Search over share of Se replaced by Te for a target band gap in In6Se5S (Cm)

The search described below seeks the share of Se replaced by Te at which In6Se5S (Cm) has a band gap of 0.812 eV, within 0.020 eV, with every run done with HSE06 in VASP 6.6.1. The geometries were taken from an earlier relaxation with PBE+D3(BJ). Runs are available at 0, 40, 60, 80 and 100 % and at no other settings, which means the setting in question can only be one of these.

The search begins at 80 %, where the result is 0.927 eV. Since the value is too high and one run cannot indicate the direction, a second calculation is carried out at 40 %, with a result of 1.191 eV. A linear estimate from the last two results places the target near 97 %. The closest setting available is 100 %, where the value is 0.805 eV. Since the value is within the tolerance, the search ends at this run, having used three runs in total.